The aim of this experiment is to find the biaxial strain in the (0001) plane at which Fe2O3 (R-3c) has a mean nearest-neighbour distance of 1.914 Å, with a tolerance of 0.002 Å. The runs use PBE in VASP. The possible settings for a run are limited to 0, +1.5, +3 and +4.5 %, so the answer has to be found among these values.

The first run, at +3 %, gives 1.936 Å. The present result is too high, and stretching a crystal usually moves its atoms apart. This points to 0 % as the next setting. There the value comes out at 1.915 Å. This value satisfies the tolerance, so the protocol stops at this point.